At what biaxial strain in the (0001) plane does the volume per atom of CoNi3 (R-3m) reach 11.22 Å³, to within 0.04 Å³? This is answered with a series of PET-OMat-S calculations in UPET. The workflow supports runs at the following settings only: -1.5, 0, +1.5 and +3 %.

A first calculation at -1.5 % returns 10.54 Å³. At this point the result is too low. It is known that stretching a crystal usually gives it more volume, so the search moves to 0 %, obtaining 10.77 Å³. Drawing a straight line through the two most recent points suggests about +2.9 %. The closest setting that can be used is +3 %, yielding 11.24 Å³. This lies within the tolerance, so the search ends.